The search covers 16 sheets that contain selenium and seeks a minimum direct gap of 1.64 eV, within 0.06 eV. Each step is one LDA calculation in CP2K. From earlier calculations, the candidates have the following mean nearest-neighbour distances:

| candidate | form | mean nearest-neighbour distance (Å) |
|---|---|---|
| In2TeSe | 2 layers | 2.72 |
| Sb4Te3Se3 | 3 layers | 2.90 |
| Ti2SeS3 | single layer | 2.38 |
| Ge2Sb2Se5 | single layer | 2.76 |
| InSe | parallel, Se over Se | 2.62 |
| MoSe2 | parallel, Se over Se | 2.51 |
| GaInSeS | single layer | 2.47 |
| GaSbTeSe2 | single layer | 2.74 |
| GeAsSe | 3 layers | 2.38 |
| Sc2TeSeS | single layer | 2.61 |
| Sc2Se3 | single layer | 2.61 |
| Ga2SeS | turned 180°, Se over S | 2.38 |
| Sb2TeSeS | single layer | 2.80 |
| Mo2TeSe3 | single layer | 2.54 |
| ZrSe2 | 2 layers | 2.66 |
| GePb3Se4 | single layer | 2.73 |

In earlier results for sheets that contain selenium, mean nearest-neighbour distances and minimum direct gaps mostly move in opposite directions. A larger mean nearest-neighbour distance thus suggests a smaller minimum direct gap.

Starting with Ga2SeS, the calculation gives 1.89 eV.

The result is above the target. A larger mean nearest-neighbour distance is needed, so GaInSeS (2.47 Å) comes next and gives 2.04 eV.

Here the rule of thumb fails: GaInSeS moved the result away from the target. Mean nearest-neighbour distance is not the whole story. The search goes on. To lower the result, the next crystal has a larger mean nearest-neighbour distance: Sc2TeSeS, 2.61 Å, giving 1.23 eV.

A straight line through the last two results puts the target at a mean nearest-neighbour distance of about 2.54 Å. Of those left, Mo2TeSe3 (2.54 Å) is nearest and gives 1.43 eV.

The last two results give a linear estimate of about 2.47 Å for the mean nearest-neighbour distance. Among the rest, MoSe2 (2.51 Å) is nearest. It gives 1.61 eV.

This matches the target of 1.64 eV, so this crystal is the one sought. The search ends after five runs.